Calculations with PBE in VASP are used to locate the biaxial strain in the (111) plane at which CsClO4 (F-43m) has a maximum zone-centre phonon frequency without LO shift of 1020.30 cm⁻¹, within 0.50 cm⁻¹. Calculations are available only at 0, +1.2, +2.4 and +3.6 %.

At 0 %, the starting point, the value is 1012.97 cm⁻¹. A value that is too low at the extreme setting of the range leaves only one direction open. The search continued with +2.4 % and obtained 1019.15 cm⁻¹. Moving further in the same direction, to +3.6 %, gives 1021.80 cm⁻¹. No available setting meets the tolerance. The results for +2.4 % and +3.6 %, which are neighbours, bracket the target of 1020.30 cm⁻¹ without reaching it. Of the two, +2.4 % comes closest at 1019.15 cm⁻¹. Linear interpolation places the target at about +2.9 %.